### Which of the crystals that contain lead has the wanted volume per atom

The question was which of 10 crystals that contain lead reaches a volume per atom of 16.316 Å³ within 0.500 Å³, and we answered it by calculating one candidate at a time with revTPSS in VASP 6.6.1. The mean atomic mass, already known for every candidate, is listed below.

```
candidate	structure	mean atomic mass (u)
CdPbTeSe	R3m	132
Au2Pb	cubic Laves	200
BaPbO3	cubic perovskite	79
MgPb	WC type	116
SnPb4S5	I4/mmm	111
Pb4TeSe2S	P4/mmm	143
Pb4TeS3	Pm-3m	132
BaZr2PbO6	Amm2	62
SnPbTeSe	P4/mmm	133
Pb4Se3S	P4/mmm	137
```

Earlier results for crystals that contain lead show that those with a higher mean atomic mass mostly have a larger volume per atom, which guides the choice among these candidates.

A first calculation for Au2Pb yields a volume per atom of 21.030 Å³.

This is too high, so we turned to a crystal with a lower mean atomic mass: Pb4TeSe2S, whose mean atomic mass is 143 u, gives 29.716 Å³.

With Pb4TeSe2S the value moved the wrong way, so the mean atomic mass is not the only factor at work, and we carried on with the remaining candidates. Since the result is too high, we chose BaZr2PbO6, whose mean atomic mass is lower at 62 u, and obtained 14.809 Å³.

A straight line through the last two results puts the target at a mean atomic mass of about 70 u. Of the remaining candidates, BaPbO3 (79 u) comes nearest, and it gives 16.214 Å³.

The result falls within the tolerance, so this is the crystal the search was looking for.